Finding the biaxial strain in the (010) plane that sets the band gap of Mg3B2O6 (Pnnm)

At which biaxial strain in the (010) plane does the band gap of Mg3B2O6 (Pnnm) reach 5.415 eV, within 0.010 eV? Calculations with WC in SIESTA answer this. Before these calculations, the structures had been relaxed with PBEsol. Only the values -1.5, -0.75, 0, +0.75 and +1.5 % can be sampled in the calculations.

The starting point is +1.5 %. It gives 5.187 eV.

Run one used the outermost setting, and the value came out too low. The remaining settings are all on one side. The search moved to 0 %. This run gave 5.316 eV.

A linear estimate from the last two runs puts the target near -1.15 %. The closest setting is -1.5 %. It gives 5.417 eV.

This is within the tolerance of the target. The search ends here.